## TaVC2 (P-6): setting the shear modulus by changing the share of Ta replaced by Nb

This search looks for the share of Ta replaced by Nb at which the shear modulus of TaVC2 (P-6) comes to 115 GPa, within 1 GPa. Each run uses PET-OMAD-S in UPET 0.3.1. Only the values 0, 33.3, 66.7 and 100 % can be sampled in the calculations.

The search begins at 66.7 %, which gives 108 GPa.

The value is too low. With one run, the direction is not yet known. A second run at 0 % gives 115 GPa.

This result lies close enough to the target of 115 GPa. The search stops after two runs.